Searching crystals of 5 elements for a target Young's modulus

To find a crystal among 12 crystals of 5 elements with a Young's modulus of 80.88 GPa to within 5.00 GPa, sequential PBE calculations were carried out in the unnamed code. Prior calculations supplied the mean nearest-neighbour distance for the candidates, which is tabulated as follows.

```
candidate      structure  mean nearest-neighbour distance (Å)
Zn2AlGaIn2O8         R3m                               1.9861
Cs2LaYZn2Te6        C2/m                               2.9768
MgTiGeSnO6            R3                               2.0015
Y2AlGa2InN6           P1                               2.0083
Al4In4SbAs3P4        R3m                               2.4651
Al3In3Sb2AsP3       Pmm2                               2.5247
Ba2Sr2RuMoO8        Amm2                               2.1751
Na4MgTe2BrCl        I4mm                               2.8186
K4Na2Al2As3P          Cm                               2.8486
Zr3HfNb2C3N3        P31m                               2.2536
Ba2Cd2BiAsF2        P4mm                               2.7868
Al5InSbAs3P2          P1                               2.4614
```

The selection relied on a trend observed earlier for crystals of 5 elements: where the mean nearest-neighbour distance was larger, the Young's modulus was mostly lower.

The calculation for Al5InSbAs3P2, the first candidate, yielded 91.20 GPa. To lower the result, we selected Al3In3Sb2AsP3, whose mean nearest-neighbour distance of 2.5247 Å was larger, and obtained 76.56 GPa. The search among crystals ended here, as this candidate matched the target within the tolerance.